This entry records a search among 16 crystals of space group P-43m for one with a band gap of 1.076 eV, to within 0.090 eV. Candidates are calculated one after another using LDA in CP2K.

For each candidate, the formation energy is available from earlier work and is summarised here.

| candidate | formation energy (eV/atom) |
|---|---|
| Hg4TeSe3 | −0.178 |
| Si5Sn3 | 0.133 |
| ScIn3N4 | −0.638 |
| GaAl3As4 | −0.455 |
| Zn3CdTe4 | −0.401 |
| Si3Ge4Sn | 0.059 |
| Hg4Te3S | −0.156 |
| K3Na5S4 | −1.125 |
| B4PN3 | −0.865 |
| Al4SbAs3 | −0.397 |
| SiGe7 | 0.005 |
| B4P3N | −0.423 |
| ScAl3N4 | −1.739 |
| Al4As3P | −0.530 |
| Cu3AsS4 | −0.347 |
| MgHg3Te4 | −0.303 |

The choice is guided by a trend seen in earlier results for crystals of space group P-43m: where the formation energy is higher, the band gap is mostly smaller.

The search began with Cu3AsS4. Its band gap came out as 0.000 eV.

As the value is too low, the search moved to a lower formation energy, choosing B4PN3 (−0.865 eV/atom). The calculation gave 1.750 eV.

Drawing a straight line through the previous two results pointed to a formation energy of about −0.665 eV/atom. Among those left, ScIn3N4 (−0.638 eV/atom) was closest. Its result was 1.224 eV.

The straight line through the two latest results met the target at a formation energy of about −0.574 eV/atom, and Al4As3P, at −0.530 eV/atom, was the nearest candidate left. It gave 1.380 eV.

For Al4As3P, the result moved in the wrong direction. This shows that the formation energy is not all that matters. The search continues with the remaining candidates. As the value is too high, the search moved to a higher formation energy, choosing Al4SbAs3 (−0.397 eV/atom). The calculation gave 0.775 eV.

A linear estimate from the last two results placed the target at a formation energy of about −0.463 eV/atom. The nearest candidate left was GaAl3As4 (−0.455 eV/atom), which gave 1.100 eV.

The result matches the target of 1.076 eV, so this is the crystal that was looked for. The search took six runs.